**Adjusting the biaxial strain in the (100) plane to set the mean nearest-neighbour distance of ZnCdO2 (P-4m2)**

We determine, through calculations with PET-MAD-S 1.6 in UPET 0.3.1, the biaxial strain in the (100) plane at which the mean nearest-neighbour distance of ZnCdO2 (P-4m2) equals 2.0284 Å within 0.0006 Å. Runs were possible at -1, -0.5, 0, +0.5 and +1 % and at no other settings, which limits the question to these points.

A first calculation at +0.5 % gives 2.0347 Å. The value so far was too high. Because stretching a crystal usually moves its atoms apart, the next run used −0.5 %, which gave 2.0287 Å. This lies within the tolerance, so the search ends here.